Sought is a crystal among 13 crystals that contain niobium whose density of states near the Fermi level is 0.84 states/eV per atom (within 0.03 states/eV per atom). Candidates are calculated one after the other with PBEsol, using Elk. Prior to these calculations, the structures were relaxed with r2SCAN. Already available for all candidates is the mean atomic mass, as listed below.

\begin{tabular}{lrr}
\hline
candidate & structure & mean atomic mass (u) \\
\hline
NbMo3 & Cmmm & 95.2 \\
Nb3AlCu2 & P4/mmm & 72.1 \\
NbSi2 & I4/mmm & 49.7 \\
Nb3Si & Pm-3n & 76.7 \\
NbTe & NiAs type & 110.3 \\
Nb3W2 & Fmmm & 129.3 \\
TaNbRu2 & P4/mmm & 119.0 \\
Nb3Sn & Cu3Au type & 99.4 \\
TaNb2CN2 & P-6m2 & 67.8 \\
NbSi2 & P6\_422 & 49.7 \\
ZrNbC2 & R-3m & 52.0 \\
Nb2CuRu & P4/mmm & 87.6 \\
ScNbC2 & R-3m & 40.5 \\
\hline
\end{tabular}

Among crystals that contain niobium, a higher mean atomic mass has mostly been found together with a higher density of states near the Fermi level in earlier results. The choice of the next candidate was guided by this.

The search is started with NbTe. Its density of states near the Fermi level is found to be 0.50 states/eV per atom. With the result below the target, Nb3W2 is calculated next, as its mean atomic mass of 129.3 u is higher. This yields 0.82 states/eV per atom. This crystal is therefore the one that was sought, and the search ends after two runs.